This section seeks the biaxial strain in the (001) plane that brings the minimum direct gap of ZrSnPb2O6 (Pmm2) to 2.160 eV within 0.006 eV, using a series of PBE calculations in VASP. The set of settings at which calculations were possible is limited to -1, -0.5, 0, +0.5 and +1 %.

At -1 %, the initial run yields 2.217 eV. A value that is too high at an extreme setting leaves only one direction open. Accordingly, 0 % was examined next, and it gave 2.179 eV. On a linear estimate from the last two points, the target should be reached at roughly +0.50 %. At +0.5 %, the nearest setting available, the calculation gives 2.150 eV. No setting satisfies the requirement. The target, 2.160 eV, falls between the results obtained with the neighbouring settings 0 % and +0.5 %, and neither is within the tolerance. Setting +0.5 % comes nearest, with 2.150 eV. Interpolating linearly between the two gives approximately +0.33 %.

The following table gathers the runs described in this section, listed in the order in which they were performed.

```
strain (%)  minimum direct gap (eV)
-1                            2.217
0                             2.179
0.5                           2.150
```